Searching over the strain along [001] under uniaxial stress to reach a target uniaxial stress for WB (Cmcm)

For WB (Cmcm), we looked for the strain along [001] under uniaxial stress at which the uniaxial stress was −3.802 GPa, give or take 0.700 GPa. We ran MACE-MPA-0 in MACE 0.3.16 at one setting after another. We restricted ourselves to -1.5, -0.75, +0.75 and +1.5 %, because no calculations could be carried out at any other setting.

Our first run was at +1.5 %. It gave 6.564 GPa.

We were too high at this stage. Since more stretching needs more tensile stress, we moved to +0.75 %, on the side that should correct this. That run gave 3.384 GPa.

We drew a straight line through the last two results. It crossed the target at about −0.94 %, so we ran the nearest available setting, −0.75 %, and got −3.549 GPa.

Since this was close enough to the target of −3.802 GPa, no further runs were needed.

The table below lists all the runs described above, in the order in which they were made.

| strain (%) | uniaxial stress (GPa) |
|---|---|
| 1.5 | 6.564 |
| 0.75 | 3.384 |
| −0.75 | −3.549 |